The pressure of PtSe (rock salt) depends on the volume per atom, and the task is to find the setting at which it equals -12.6 GPa within 0.5 GPa. All calculations use PBE in VASP. Runs can be carried out only at 18.483, 18.503, 18.725, 20.6, 21.038, 21.476, 21.914, 21.915, 22.791 and 23.23 Å³, so the answer has to be found among these settings.

At 18.725 Å³, the first run gives a value of -8.7 GPa. A smaller volume means a higher pressure, as is known from physics. With the current value too high, this fixes the side on which the next setting lies, and 21.038 Å³ was therefore run. Its result was -12.3 GPa. The value now agrees with the target of -12.6 GPa within the tolerance, and the search is complete after two runs.